The biaxial strain in the (0001) plane that brings WMoS4 (P-6m2) to a chosen minimum direct gap

At what biaxial strain in the (0001) plane does the minimum direct gap of WMoS4 (P-6m2) reach 1.43 eV, within 0.02 eV? Calculations with PBE+D3(BJ) in GPAW answer the question. Runs were possible at a fixed set of values, namely -1, 0, +1 and +2 %.

At 0 %, the first calculation yields 1.53 eV.

Too high, then. One point alone does not reveal the direction, so the next run is at -1 %. It returns 1.65 eV.

A straight line through the last two runs reaches the target at about +0.8 %. The nearest available setting is +1 %, which gives 1.42 eV.

It lies within the tolerance of the target. No further run is needed.